### Finding the biaxial strain in the (010) plane at which NbReWMoS8 (Pmm2) reached a chosen mean nearest-neighbour distance

The question was at which biaxial strain in the (010) plane NbReWMoS8 (Pmm2) would have a mean nearest-neighbour distance of 2.413 Å, to within 0.001 Å. Calculations with PBE+D3(BJ) in VASP were used to answer it. Calculations could be done only for the settings -2, -1, 0, +1 and +2 %, and no values between or beyond these were available.

The first run, at 0 %, gave 2.403 Å. At this point the value was too low. From physics, stretching a crystal usually moves its atoms apart. Following this, +2 % was run next and gave 2.413 Å. This was within the tolerance of the target, so the search ended.